For AsI3 (P-31m), the band gap should reach 1.89 eV, within 0.02 eV. The number of layers needed is found with LDA in VASP 6.6.1. Before these calculations, all structures had been relaxed with PBE+D3(BJ). The choice is limited to 1, 2, 3 and 4 layers, since runs are possible only there.

The search starts at 1 layer, which gives 2.14 eV. At the first setting, which lies at one end of those available, the value is too high. It follows that the next candidate is 2 layers. This run gives 1.97 eV. The target is still further on, so 3 layers comes next. It gives 1.88 eV. This meets the target of 1.89 eV within the tolerance after three runs.